### Finding a match in bulk modulus among crystals of space group Pm-3m that contain nitrogen

Here's a search through 9 crystals of space group Pm-3m that contain nitrogen for a bulk modulus of 182.80 GPa (tolerance 5.00 GPa). Each bulk modulus is an LDA calculation in SIESTA, done one candidate at a time.

These are the mean nearest-neighbour distance values from earlier calculations, one per candidate:

```json
[
  {"candidate": "Nb4C3N", "mean nearest-neighbour distance (Å)": 2.2084},
  {"candidate": "Zr3HfN4", "mean nearest-neighbour distance (Å)": 2.2611},
  {"candidate": "YIn3N4", "mean nearest-neighbour distance (Å)": 2.3446},
  {"candidate": "Sc3AlN", "mean nearest-neighbour distance (Å)": 2.3479},
  {"candidate": "ZrIn3N4", "mean nearest-neighbour distance (Å)": 2.3245},
  {"candidate": "ZrHf3N4", "mean nearest-neighbour distance (Å)": 2.2396},
  {"candidate": "Ti4C3N", "mean nearest-neighbour distance (Å)": 2.1233},
  {"candidate": "Sc3InN4", "mean nearest-neighbour distance (Å)": 2.2465},
  {"candidate": "HfTi3N4", "mean nearest-neighbour distance (Å)": 2.1364}
]
```

Among crystals of space group Pm-3m that contain nitrogen, the earlier data show mean nearest-neighbour distance and bulk modulus mostly moving in opposite directions: a larger mean nearest-neighbour distance usually means a lower bulk modulus. The choice of candidates follows that.

1. First up: Nb4C3N, with a bulk modulus of 333.99 GPa.
2. Too high. Moving to a larger mean nearest-neighbour distance, the next candidate is Sc3AlN (2.3479 Å), which gives 122.76 GPa.
3. From the last two results, a linear estimate gives a mean nearest-neighbour distance of about 2.3082 Å. Of the remaining crystals, ZrIn3N4 is nearest with 2.3245 Å. Its result is 184.50 GPa.

ZrIn3N4 meets the target with 184.50 GPa, against 182.80 GPa, after three runs.